We want the lattice parameter c of KAu2 (P6_3/mmc) to be 9.565 Å, within 0.030 Å. The question is which share of K replaced by Na gives this. Calculations with PBE in VASP answer it. A calculation is possible at 0, 25, 50, 75 and 100 %, but at no other setting.

The first run is at 25 %. It gives 9.719 Å.

The value is above the target. We do not yet know the direction. A second run at 75 % gives 9.439 Å.

Fit a straight line to the last two points. The target falls at about 53 %. So the next run is at 50 %. It gives 9.570 Å.

The target of 9.565 Å is reached within the tolerance. The search ends after three runs.